### Which of the point defects in crystals that contain tin has the wanted defect formation energy

Which of 8 point defects in crystals that contain tin has a defect formation energy of 1.63 eV, within 0.10 eV? The defect formation energy is calculated with r2SCAN in GPAW, one candidate at a time.

Previous work has computed the outward shift of the neighbours for each candidate. The table collects these values.

```
candidate    crystal structure                                               defect  mean outward shift of neighbours (Å)
Si5GeSn2                 P-42m                  Sn-on-Ge antisite, cell of 32 atoms                                 0.138
SiGeSn2O8                  I-4           O vacancy (next to 1 Ge), cell of 23 atoms                                -0.277
Si5SnC6                   P31m            C vacancy (site 3 of 3), cell of 35 atoms                                -0.033
CdCu2SnTe4               I-42m                         Cd vacancy, cell of 31 atoms                                -0.223
SiGeSn                    P3m1          Sn vacancy (next to 4 Ge), cell of 23 atoms                                -0.293
Ge4SnTe3Se2                 Cm           Te vacancy (site 1 of 3), cell of 29 atoms                                -0.295
ZrSnS4                    Imma  S vacancy (next to 1 Sn and 2 Zr), cell of 23 atoms                                 0.082
GeSnSeS                    R3m                         Ge vacancy, cell of 27 atoms                                 0.105
```

Earlier results for point defects in crystals that contain tin show a pattern. Those with a larger outward shift of the neighbours mostly have a lower defect formation energy. That helps steer the search.

First up is the Te vacancy in Ge4SnTe3Se2, with a result of 2.37 eV. That is too high, so the next candidate should have a larger outward shift of the neighbours. The choice is the Cd vacancy in CdCu2SnTe4, whose outward shift of the neighbours is -0.223 Å. It gives 1.67 eV. The result falls within the tolerance. This is the crystal the search set out to find.